We search 14 crystals of space group R3m for a band gap of 0.510 eV, within 0.100 eV, calculating one candidate at a time with SCAN in VASP 6.6.1. The geometries were taken from an earlier relaxation with PBEsol. The mean atomic mass of each candidate is already known and is listed below.

```
candidate	mean atomic mass (u)
InBAsN	54
AlGa2InSb4	96
AlIn3As4	84
MgZn2CdO4	41
AgPd3Sn	109
MgAl2O4	20
Si3Ge3Sn2	67
ScAlB2N4	19
Sc4GaN5	32
GaIn4Sb2P3	87
Al3GaIn3As7	73
Al3In2Sb2As3	78
ZrSiC2	36
CrCuS2	45
```

The choice is guided by earlier results for crystals of space group R3m, in which a higher mean atomic mass mostly coincides with a smaller band gap.

1. We start with Sc4GaN5, which gives 2.849 eV.
2. The value is too high, so we turn to Al3In2Sb2As3, whose mean atomic mass is higher at 78 u. Its result is 0.000 eV.
3. Below the target, the search moves to a lower mean atomic mass and takes Si3Ge3Sn2 (67 u). This gives 0.000 eV.
4. The value is too low, so we turn to InBAsN, whose mean atomic mass is lower at 54 u. Its result is 0.000 eV.
5. The result falls short of the target. The next candidate therefore has a lower mean atomic mass: CrCuS2 (45 u), which gives 0.677 eV.

For the target of 0.510 eV, the computed values and the search rule place the required mean atomic mass between 45 u and 54 u. No remaining candidate has mean atomic mass in this range, so the search was stopped after five runs. The nearest value obtained was 0.677 eV, for CrCuS2.